## Finding the share of Zn replaced by Be at which Zn2CdHgS4 (P3m1) reaches a target lattice parameter a

At which share of Zn replaced by Be the lattice parameter a of Zn2CdHgS4 (P3m1) comes to 3.9294 Å, within 0.0100 Å, is settled here by calculations with PBE in GPAW 26.7.0. Within this work, runs are possible at 0, 33.3, 50, 83.3 and 100 % and at no other settings.

First, 50 % is tried, giving 3.8976 Å. One run does not reveal in which direction a higher value lies, so a second run is made at 100 %. The result is 3.7793 Å. Linear estimation from the last two runs gives about 37 %. Of the available settings, 33.3 % lies nearest, and it yields 3.9348 Å. Here the tolerance is met, and the search stops after three runs in total.

The complete set of runs, arranged in the order in which they were made, is given in the table that follows.

```
share replaced (%)   a (Å)
50                  3.8976
100                 3.7793
33.3                3.9348
```